The goal: among 10 crystals of space group P6_3mc, find a band gap of 2.43 eV. Within 0.10 eV is fine. The band gap comes from HSE06, run in the unnamed plane-wave code, candidate by candidate. Before these runs, the structures had already been relaxed, using r2SCAN.

We don't have to calculate the mean atomic mass. It's already known for every candidate:

\begin{tabular}{lr}
\hline
candidate & mean atomic mass (u) \\
\hline
TaSiC2 & 58.26 \\
GaAl3N4 & 25.84 \\
MoSiC2 & 37.01 \\
CuSeCN & 42.13 \\
WSiC2 & 58.99 \\
CuCNO & 26.39 \\
NbSiC2 & 36.25 \\
ScAuC & 84.65 \\
GaIn3N4 & 58.78 \\
CuCSN & 30.41 \\
\hline
\end{tabular}

We look at earlier results for crystals of space group P6_3mc. Those with a higher mean atomic mass mostly show a smaller band gap. So we choose with that in mind. Let's begin with TaSiC2. We get 0.00 eV. Below target. Next is CuCSN, whose mean atomic mass is lower, at 30.41 u. We get 3.21 eV. Draw a straight line through the last two results. Target at a mean atomic mass of about 37.18 u. So we take MoSiC2, whose mean atomic mass is 37.01 u. That gives 0.00 eV. Put a straight line through the last two results. It puts the target at a mean atomic mass of about 32.01 u. Of those left, NbSiC2 comes closest, at 36.25 u. It gives 0.00 eV. That was four runs in total. Put the results next to the search rule and we get a window for the mean atomic mass, from 30.41 u to 36.25 u. None of the untried crystals fits in that window. The nearest value we saw was for CuCSN: 3.21 eV.